Which biaxial strain in the (0001) plane gives AlGaIn2O6 (R3) the wanted volume per atom

The goal is the biaxial strain in the (0001) plane that brings the volume per atom of AlGaIn2O6 (R3) to 10.850 Å³, with a tolerance of 0.020 Å³. The runs use PET-OMAD-S+D3(BJ) in UPET 0.3.1. For this question, the workflow performs runs at 0, +0.8, +1.6 and +2.4 % and at no intermediate setting.

Starting at 0 %, the calculation gives 10.717 Å³. The value so far is too low. Since stretching a crystal usually gives it more volume, the search moves to +1.6 %, which gives 10.913 Å³. From a linear estimate on the last two points, the target lies at about +1.09 %. The run at the nearest setting, +0.8 %, gives 10.812 Å³. Both neighbouring settings, +0.8 % and +1.6 %, miss the tolerance, although their results lie on either side of the target of 10.850 Å³. Of the two, +0.8 % is closer, with 10.812 Å³. A linear estimate puts the target at about +1.10 %.